The search covers 10 crystals that contain fluorine and looks for an elastic constant C44 of 39.85 GPa ± 1.00 GPa. Each candidate gets its own SevenNet-l3i5 calculation in SevenNet.

Earlier calculations supply the formation energies listed here for all candidates.

| candidate | structure | formation energy (eV/atom) |
|---|---|---|
| SrCa2F6 | P-3m1 | -3.9663 |
| Na6Te2ClO8F | Fm-3m | -1.5729 |
| TaNbO4F2 | P4/mmm | -2.7642 |
| KCuF2 | P4/mmm | -1.6911 |
| BaPbF4 | R-3m | -3.1748 |
| La2HSe2F | P-6m2 | -2.2764 |
| AgHF2 | R-3m | -1.3338 |
| Sr2Ti2P2OF2 | I4/mmm | -2.4042 |
| In2PF | P4/nmm | -0.8618 |
| Ag8OF3 | P-3m1 | -0.5524 |

Earlier results for crystals that contain fluorine show a trend: as the formation energy grows, the elastic constant C44 mostly falls. This trend steers the choice of the next candidate.

The candidate Sr2Ti2P2OF2 goes first and gives 34.44 GPa.

That is too low, so the next candidate has a lower formation energy: TaNbO4F2, at -2.7642 eV/atom. It gives 30.56 GPa.

The result for TaNbO4F2 breaks the expected trend and moves away from the target, so more than the formation energy counts. Since the value is too low, we choose BaPbF4, whose formation energy is lower at -3.1748 eV/atom. Its result is 25.81 GPa.

Against the rule of thumb, BaPbF4 lands further from the target. The formation energy is clearly not the only factor. Since the value is too low, we choose SrCa2F6, whose formation energy is lower at -3.9663 eV/atom. Its result is 40.07 GPa.

The target is met by SrCa2F6, at 40.07 GPa.